## Screening crystals of space group I-42m by formation energy

We searched 9 crystals of space group I-42m for one with a formation energy of -0.11 eV/atom, within 0.02 eV/atom, computing the formation energy of each candidate in turn with PET-OMat-S+D3(BJ) in UPET 0.3.1.

Earlier calculations provide the volume per atom for the candidates, as summarised in the table.

| candidate | volume per atom (Å³) |
|---|---|
| CdCu2GeTe4 | 28.159 |
| ZnCu2GeTe4 | 26.734 |
| Al3InP4 | 21.408 |
| AlAgHg2Te4 | 32.484 |
| ScCd2CuS4 | 22.659 |
| Ge3SnS8 | 22.622 |
| Al3InAs4 | 24.037 |
| GeSn3S8 | 24.414 |
| TlAgHg2Te4 | 34.969 |

The choice is guided by earlier results for crystals of space group I-42m, in which a larger volume per atom mostly came with a higher formation energy. A first calculation for Al3InP4 yields a formation energy of -0.48 eV/atom. Since the result is too low, we chose CdCu2GeTe4, whose volume per atom is larger at 28.159 Å³, and obtained -0.10 eV/atom. With this the target of -0.11 eV/atom is met within the tolerance, and this crystal is the answer.